# Searching crystals of three elements for a target minimum direct gap

Among 12 crystals of three elements, the aim is to find one with a minimum direct gap of 3.033 eV, within 0.100 eV, by calculating the minimum direct gap with LAK in VASP 6.6.1 for one candidate after another. Prior to the calculations, r2SCAN was used to relax the crystal structures.

The table below lists the mean atomic mass, already known, for each candidate.

```
candidate     structure  mean atomic mass (u)
Al2B3N5             R3m                  15.6
Ga5InN6            P3m1                  45.6
La4NiO8            Cmmm                  57.1
Zn4HgTe5            I-4                 110.0
MnSiN2           Pna2_1                  27.8
YScN2              C2/m                  40.5
TaFeSb     half-Heusler                 119.5
NaBiO3             R-3c                  56.0
Cd2TeSe            P3m1                 107.8
Ru2SiGe            P2_1                  75.7
TiSi4C5             R3m                  22.0
Zn3Al2S6             R3                  40.2
```

Earlier results for crystals of three elements show that those with a higher mean atomic mass mostly have a smaller minimum direct gap, which guides the choice among these candidates.

1. First comes YScN2, with a minimum direct gap of 1.222 eV.
2. The value falls short, so the choice falls on a lower mean atomic mass: Al2B3N5 (15.6 u) yields 4.811 eV.
3. Taking a straight line through the last two results, a mean atomic mass of about 27.9 u should meet the target. This makes MnSiN2, at 27.8 u, the next choice, and it gives 3.069 eV.

The crystal thus meets the target within the tolerance, and the search ended.